The target is a maximum zone-centre phonon frequency without LO shift of 868.7 cm⁻¹, with a tolerance of 4.0 cm⁻¹, among 8 crystals of space group P4/mmm. Each candidate is calculated separately with PET-OMat-S in UPET 0.3.1. The table lists the mean nearest-neighbour distance for each candidate, as obtained in earlier calculations.

```
candidate,mean nearest-neighbour distance (Å)
HgPbBi2,3.3824
Co2NiIrGe4,2.5656
ScRu2BiO6,2.1000
MgCuSbBr,2.6741
Hg2Pd,2.8423
Mn4Ni5Pt,2.5011
SrAl2Ag,2.9528
CsCd4P3,2.8213
```

Among crystals of space group P4/mmm, a larger mean nearest-neighbour distance has mostly gone with a lower maximum zone-centre phonon frequency without LO shift in earlier results, so the next candidate is chosen accordingly.

The search begins with SrAl2Ag, which gives 250.1 cm⁻¹. Since the value falls short, a candidate with a smaller mean nearest-neighbour distance comes next. That is ScRu2BiO6 (2.1000 Å), which gives 868.9 cm⁻¹. That is within the tolerance, so this crystal is the one being looked for.